Our goal here is a density of 7.478 g/cm³ for CdPbTe2 (C2/m), within 0.006 g/cm³. We vary the biaxial strain in the (001) plane and calculate each setting with PBE in VASP. The settings we can actually compute are -1.5, -1, -0.5 and 0 %, and that is the full list.

Our first try is at -1.5 %, and it comes out at 7.599 g/cm³.

Right now we are too high. Here the physics helps: stretching a crystal usually lowers its density. That points us to -0.5 %, which gives 7.515 g/cm³.

A straight line through the last two runs hits the target at about -0.06 %. The nearest setting we can use is 0 %, and it gives 7.474 g/cm³.

This one lands close enough to 7.478 g/cm³, inside the tolerance, and the search ends.